### Searching crystals of space group I-4m2 for a wanted elastic constant C13

Using VASP 6.6.1 with PBE, candidates from 9 crystals of space group I-4m2 are calculated one by one until the elastic constant C13 matches 36.9 GPa within 4.0 GPa. From earlier calculations, the formation energy is already known for each candidate:

```
candidate	formation energy (eV/atom)
LaNbSi2O8	-2.794
Zn5Te3Se2	-0.541
YNbSi2O8	-2.904
Zn5Te2SeS2	-0.604
ZnCd2Te3	-0.448
ScNbSi2O8	-2.887
Mg5Te2SeS2	-1.134
TaSi2BiO8	-2.360
AlIn2N3	-0.336
```

To pick the next candidate, we use a trend seen in earlier results for crystals of space group I-4m2: a higher formation energy mostly comes with a lower elastic constant C13. First, YNbSi2O8 is calculated, giving 125.6 GPa. Since the result is too high, we pick a crystal with a higher formation energy, namely Zn5Te2SeS2 (−0.604 eV/atom), and get 43.4 GPa. Taking a straight line through the last two points, the target falls at a formation energy of about −0.422 eV/atom. Nearest among the rest is ZnCd2Te3 at −0.448 eV/atom, giving 31.2 GPa. Next, a linear estimate from the last two results gives a formation energy of about −0.521 eV/atom, so Zn5Te3Se2 (−0.541 eV/atom) is calculated. It gives 37.2 GPa. Here the search ends, since this is the crystal we wanted.